### Which biaxial strain in the (010) plane gives GaInAsP (Cm) the density we want?

I want the density of GaInAsP (Cm) to come to 5.080 g/cm³, within 0.010 g/cm³, and I search for the biaxial strain in the (010) plane that achieves this with PBEsol calculations in VASP 6.6.1. Runs are available at -3, -2, -1 and 0 % and at no other setting.

The first calculation is at 0 %. It gives 5.019 g/cm³. The value so far is too low. Since stretching a crystal usually lowers its density, I know which side to search on, and I try −1 % next. It gives 5.086 g/cm³. This is within the tolerance of the target, so I stop here after two runs. Between the runs, an interpolation puts the exact value of 5.080 g/cm³ at about −0.91 %.